## Which biaxial strain in the (001) plane brings MnCo2Si (Heusler) to the wanted maximum lasting d-shell moment

The question was at which biaxial strain in the (001) plane the maximum lasting d-shell moment of MnCo2Si (Heusler) reaches 3.279 μB, within 0.001 μB. I answered it with PBEsol+DMFT calculations in w2dynamics. All structures had been relaxed beforehand with PBEsol. DMFT describes the paramagnet at 600 K. Only -2.4, -1.2, 0, +1.2 and +2.4 % are available as settings for these runs.

At 0 %, the first result was 3.275 μB. Too low, but with only one run I couldn't tell which way to move. A second run at -1.2 % gave 3.234 μB. Since the last step went the wrong way, I switched to +2.4 % on the other side and got 3.289 μB. Going by a straight line through the last two points, about +1.7 % should hit the target. The nearest setting, +1.2 %, gave 3.278 μB. This lands close enough to the target of 3.279 μB, and the search ended after four runs.